For Pt (fcc), I want the pressure that puts the density at 22.71 g/cm³, within 0.05 g/cm³. The runs use PET-OMAD-S in UPET 0.3.1. Only the settings 0, 5, 10 and 15 GPa can be calculated here.

My first run is at 0 GPa and yields 21.60 g/cm³. Because pressure raises the density and the current value is too low, the next setting to try is 5 GPa. It gives 21.99 g/cm³. A straight line through the last two runs reaches the target at about 14.2 GPa. The nearest available setting is 15 GPa, which gives 22.70 g/cm³. With this, the search is done. The result is within the tolerance, and it took three runs.